The question here is what share of Mg replaced by Zn brings the maximum zone-centre vibration frequency of MgI2 (CdI2 type) to 224.1 cm⁻¹, to within 5.0 cm⁻¹. Calculations with rev-vdW-DF2 in VASP answer it. The runs are limited to the following settings: 0, 25, 50, 75 and 100 %.

The first calculation, at 100 %, gives 159.6 cm⁻¹. First run: an extreme setting, and the value is too low. There is nothing further out in that direction, so the search moves the other way. 50 % gives 241.4 cm⁻¹.

Since the target falls between 50 % and 100 %, I tried 75 % in between and got 221.9 cm⁻¹. Good enough. The search ends here, after three runs in total. If one wanted exactly 224.1 cm⁻¹, interpolation points to about 72.2 %.